To find the pressure that brings the mean nearest-neighbour distance of Na3InF6 (Fm-3m) to 2.231 Å, within a tolerance of 0.009 Å, a sequence of MACE-MPA-0+D3(BJ) calculations was run with MACE. In practice this question can only be addressed at 0, 5, 10 and 20 GPa, since these are the only settings at which runs are possible.

The search begins at 0 GPa, where the result is 2.279 Å. The result so far was too high, and since pressure usually brings the atoms closer together, the next run used 10 GPa, which gave 2.182 Å. The last two results, joined by a straight line, point to a setting of about 4.9 GPa. The nearest one, 5 GPa, gives 2.227 Å. Since this meets the target of 2.231 Å within the tolerance, the search ended here, having required three runs in all.